## Selecting from crystals of three elements by maximum zone-centre phonon frequency without LO shift

This search covers 12 crystals of three elements. We seek a maximum zone-centre phonon frequency without LO shift of 144.6 cm⁻¹ within 20.0 cm⁻¹. Each candidate is calculated in turn with PET-MAD-S 1.6 in UPET 0.3.1. The bulk modulus of the candidates, from earlier calculations, is listed below.

| candidate | bulk modulus (GPa) |
|---|---|
| In5As4P (Imm2) | 57.1 |
| ZrV3C4 (R-3m) | 237.9 |
| Hg2SeS (P6_3mc) | 49.7 |
| BeSnAs2 (R3m) | 61.8 |
| Ge3Sn5C2 (Cm) | 65.0 |
| KTlCl2 (P-3m1) | 19.4 |
| Zr3Nb2C5 (I4/mmm) | 233.2 |
| Ru4SiGe3 (R3) | 154.9 |
| Al5As3P2 (Imm2) | 72.1 |
| CdZnS2 (R3m) | 64.8 |
| YGa4N5 (R-3m) | 226.0 |
| ZrTi3Si4 (P2_1/m) | 134.7 |

Earlier results for crystals of three elements show that a higher bulk modulus mostly goes with a higher maximum zone-centre phonon frequency without LO shift. This guides the choice.

A first calculation, for Hg2SeS, gives 246.1 cm⁻¹.

Since the value is too high, we try KTlCl2. Its bulk modulus of 19.4 GPa is lower. The result is 151.2 cm⁻¹.

This is the crystal sought. In total, two runs were made.